Aim: a crystal among 10 crystals that contain aluminium with a volume per atom of 24.909 Å³, within 0.600 Å³. Method: PBEsol in VASP, one candidate at a time. I use the known mean atomic mass of each candidate, given in this table:

| candidate | structure | mean atomic mass (u) |
|---|---|---|
| AlGaBAs3 | P3m1 | 55.38 |
| Al2GaIn2Sb5 | R3m | 96.21 |
| Al5InAs6 | Pm | 58.27 |
| AlSb2As3 | P3m1 | 82.54 |
| Al2Sb5As5P2 | R3m | 78.52 |
| Zn2Al3 | C2/m | 42.34 |
| YSc8AlN10 | Cmmm | 30.78 |
| AlGaInSbN2 | Cm | 60.22 |
| AlFeAs2Se6 | R3m | 70.65 |
| AlSb | zinc blende | 74.37 |

I guide the choice by a trend seen in earlier results for crystals that contain aluminium: those with a higher mean atomic mass mostly have a larger volume per atom.

I start with YSc8AlN10. Its volume per atom comes out as 11.300 Å³. Too low. The next candidate has a higher mean atomic mass: AlFeAs2Se6 (70.65 u). The result is 24.793 Å³. That matches the target of 24.909 Å³ within the tolerance, and I stop after two runs.